The biaxial strain in the (0001) plane at which the band gap of MgZn2S3 (P3m1) reaches 2.333 eV, within 0.020 eV, was sought by calculations at the PBEsol level with ABINIT. Structural relaxation had been performed with LDA before the calculations reported here. The accessible settings are restricted to 0, +1, +2 and +3 %, and no runs are possible at any other value.

At 0 %, a value of 2.393 eV was obtained in the first run.

A value above the target was obtained in the first run, which used a setting at one end of the range. The search is therefore continued on the one remaining side, with +1 %. The result is 2.335 eV. The target of 2.333 eV is thus met within the tolerance, and the search is ended after two runs.